## Searching among crystals of space group Cm for a chosen band gap

Using VASP with HSE06, we calculate the band gap of 10 crystals of space group Cm one at a time, until one reaches 2.2 eV within 0.1 eV. The table below lists the mean atomic mass of each candidate, which is already known.

| candidate | mean atomic mass (u) |
|---|---|
| ZnIn2SeS3 | 67.2 |
| MgNbVO6 | 29.3 |
| Mg2TeS | 52.1 |
| Ge4Te3Se | 94.0 |
| Al5Ga3As4P4 | 48.0 |
| Ag2HgSiTe3S | 107.4 |
| Ag2HgSiTe3Se | 113.3 |
| LaY2Sc3O9 | 39.7 |
| Ag2HgSiTeSe3 | 101.1 |
| Ag2HgSiTe3O | 105.4 |

For crystals of space group Cm, earlier results suggest a simple trend: the mean atomic mass and the band gap tend to move in opposite directions, so a higher mean atomic mass mostly means a smaller band gap. We let this trend guide the search.

We begin with Mg2TeS, which gives 2.8 eV. That lies above the target, so we look for a higher mean atomic mass. The choice is ZnIn2SeS3, whose mean atomic mass is 67.2 u, and the result is 2.3 eV. That matches the target of 2.2 eV, so this is the crystal we wanted, and the search is complete after two runs.